### Selection among crystals that contain nickel by Debye temperature

Which of 12 crystals that contain nickel has a Debye temperature of 436 K, within 8 K? The Debye temperature is calculated with PET-OMat-S in UPET, one candidate at a time. Earlier calculations give the following values of volume per atom for the candidates.

```
candidate	volume per atom (Å³)
Ni3PdSiGe (P3m1)	12.321
MnCo2Ni4Ru (P-4m2)	11.504
MnFeNi2Pt4 (I4/mmm)	13.778
TiAlCoNi (P4mm)	12.745
Mn2Ni3O5 (R-3m)	10.214
NiS (NiAs type)	13.329
CoNi2PtB4 (Pm)	8.719
Fe2Co3Ni3 (P4mm)	11.002
FeCoNiCu (Pmm2)	11.264
Ni2CuIr (Pmmm)	12.087
Mn7FeNi8 (Fmmm)	12.274
HfNi2PtSi4 (Pm)	14.715
```

For crystals that contain nickel, earlier results suggest that a larger volume per atom usually comes with a lower Debye temperature, so the choice follows that trend. For Mn2Ni3O5, chosen first, the result is 574 K. A candidate with a larger volume per atom should bring the value down. The next one is Ni3PdSiGe, whose volume per atom is 12.321 Å³, and it gives 358 K. A straight line through the last two results puts the target at a volume per atom of about 11.560 Å³. Of the remaining candidates, MnCo2Ni4Ru comes nearest (11.504 Å³) and gives 443 K. With a result this close to 436 K, this crystal is the one looked for, and the search is complete.